At which share of As replaced by P does the volume per atom of Al4SbAs3 (Amm2) come to 24.689 Å³, within 0.200 Å³? This was determined from PBE calculations in VASP. Runs can only be performed at the following settings: 0, 33.3, 66.7 and 100 %.

The first run, at 0 %, gives 25.152 Å³. 66.7 % was taken next, giving 23.661 Å³. This follows because the first run, made at an extreme setting, was too high, so only settings on one side were left. The linear estimate based on the last two points is about 21 %. Since 33.3 % is the nearest setting that can be used, it was run next and yields 24.396 Å³. The search ends without a match. The settings 0 % and 33.3 % are neighbours and bracket the target of 24.689 Å³, yet both results lie outside the tolerance. 33.3 % comes closest, giving 24.396 Å³, and linear interpolation places the target at about 20 %.